The aim is to find the biaxial strain in the (001) plane at which the volume per atom of SiGeSn2O8 (Pm) reaches 10.06 Å³, within 0.03 Å³. This is determined with rigid-ion Morse calculations in LAMMPS. Runs are available at -3, -1.5, 0, +1.5 and +3 % and at no intermediate or further settings.

A first run at 0 % results in 10.37 Å³. The result so far is too high. Since stretching a crystal usually gives it more volume, the next run used -1.5 %, which gave 10.21 Å³. Drawing a straight line through the last two points puts the target near -2.9 %. The run at -3 %, the nearest available setting, gives 10.04 Å³. The result is within the tolerance, which ends the search. In total, three runs were needed.